Among 13 crystals of two elements, we look for one with a volume per atom of 11.66 Å³, within 0.80 Å³. The volume per atom is calculated for one candidate at a time with MACE-MPA-0+D3(BJ) in MACE.

Each candidate comes with a known mean atomic mass, as listed here.

| candidate | structure | mean atomic mass (u) |
|---|---|---|
| CO2 | Fd-3m | 14.67 |
| BN | wurtzite | 12.41 |
| HfO2 | P4_2/nmc | 70.16 |
| InSb | zinc blende | 118.29 |
| ScN | rock salt | 29.48 |
| CaCl2 | Pnnm | 36.99 |
| SrC2 | I4/mmm | 37.21 |
| In2S3 | Cc | 65.16 |
| SnS2 | I-42d | 60.94 |
| SiC | P6_3mc | 20.05 |
| H2O | I4_1/amd | 6.00 |
| CdS | zinc blende | 72.23 |
| PbO | Pbcm | 111.60 |

Among crystals of two elements, a higher mean atomic mass has mostly gone together with a larger volume per atom in earlier results, and the search makes use of this.

First in line is CaCl2, with a result of 27.35 Å³. The last result lies above the target, which calls for a lower mean atomic mass. The candidate H2O, at 6.00 u, yields 6.68 Å³. A linear estimate from the two latest results suggests a mean atomic mass of roughly 13.47 u. Among those not yet tried, BN is nearest, with 12.41 u. Its result is 5.77 Å³. The result for BN moved away from the target, against the rule of thumb, so the mean atomic mass is not all that counts. The search goes on. Since the value falls short, the search moves to ScN, whose mean atomic mass of 29.48 u is higher. It gives 11.21 Å³. The value now falls within the accepted range around the target, so this is the crystal the search was after.